Which of these 13 crystals that contain aluminium has a heat capacity at 300 K of 19.9 J/(K·mol of atoms), within 0.3 J/(K·mol of atoms)? I calculated the heat capacity at 300 K one candidate at a time with PET-OMAD-S in UPET.

For each candidate, the mean nearest-neighbour distance from earlier calculations is as follows.

| candidate | structure | mean nearest-neighbour distance (Å) |
|---|---|---|
| Al2GaInP4 | P-42m | 2.392 |
| BaSrNbAlO6 | F-43m | 2.111 |
| AlAg | P-3m1 | 2.739 |
| AlAg | I4_1/amd | 2.810 |
| Li2AlPt | F-43m | 2.594 |
| AlGaAu | half-Heusler | 2.610 |
| Li2AlAg | F-43m | 2.699 |
| Li2Al2SiGe | P-4m2 | 2.558 |
| GaAlN2 | R-3m | 2.055 |
| AlIn2P3 | I-4m2 | 2.461 |
| AlCuIr2 | P4/mmm | 2.564 |
| SrAl2H2 | P-3m1 | 1.912 |
| ScAlRh2 | P4/mmm | 2.663 |

Guide for the choice: in earlier results for crystals that contain aluminium, those with a larger mean nearest-neighbour distance mostly also have a higher heat capacity at 300 K.

Starting with Li2AlPt, the calculated heat capacity at 300 K is 21.6 J/(K·mol of atoms).

Too high. Going to a smaller mean nearest-neighbour distance, I picked Al2GaInP4 (2.392 Å), which gives 21.6 J/(K·mol of atoms).

That's too high, so next is a crystal with a smaller mean nearest-neighbour distance: GaAlN2, at 2.055 Å. It gives 18.5 J/(K·mol of atoms).

A straight line through the last two results puts the target at a mean nearest-neighbour distance of about 2.207 Å. Among the remaining candidates, BaSrNbAlO6 comes nearest, at 2.111 Å. It gives 20.0 J/(K·mol of atoms).

That matches the target of 19.9 J/(K·mol of atoms), and the search is done after four runs.